### Screening crystals of space group Cm by band gap

Which of these 15 crystals of space group Cm has a band gap of 3.489 eV, within 0.100 eV? We find out by running r2SCANh in VASP on one candidate at a time. The structures we start from come out of an earlier relaxation with PBEsol, not with the method used here.

The table gives the mean atomic mass of each candidate, which we know from the start:

\begin{tabular}{lr}
\hline
candidate & mean atomic mass (u) \\
\hline
ZrHfPb2Se6 & 115.8 \\
AlIn4As5 & 86.1 \\
HgCdSe2 & 117.7 \\
Ga3In3Sb2P4 & 76.8 \\
Mn2MoGeO7 & 35.5 \\
HgCdTe2 & 142.1 \\
ScAl2GaO6 & 26.5 \\
ZrSnPb2Se6 & 109.8 \\
Al4GaInN6 & 31.4 \\
Ga3AlAs4 & 67.0 \\
Si2GeSn & 61.9 \\
TiMn2MoO7 & 33.2 \\
ScAlGaInO6 & 35.2 \\
K4AgAuP2 & 65.4 \\
Sc2Al2GaInN6 & 34.4 \\
\hline
\end{tabular}

Here the mean atomic mass helps us. For crystals of space group Cm, earlier results show that a higher mean atomic mass mostly means a smaller band gap, so we pick candidates accordingly.

1. The first candidate is K4AgAuP2, which gives 1.736 eV.
2. That lands too low. We choose ScAl2GaO6, which has a lower mean atomic mass of 26.5 u, and get 5.447 eV.
3. Fitting a straight line to the last two results, we land at a mean atomic mass of roughly 47.0 u. Among those left, Mn2MoGeO7 is closest with 35.5 u, and it gives 1.499 eV.
4. We take a linear estimate through the last two results: a mean atomic mass of about 31.0 u. The best match left is Al4GaInN6, at 31.4 u, which gives 3.518 eV.

Here we find it: this is the crystal we are after.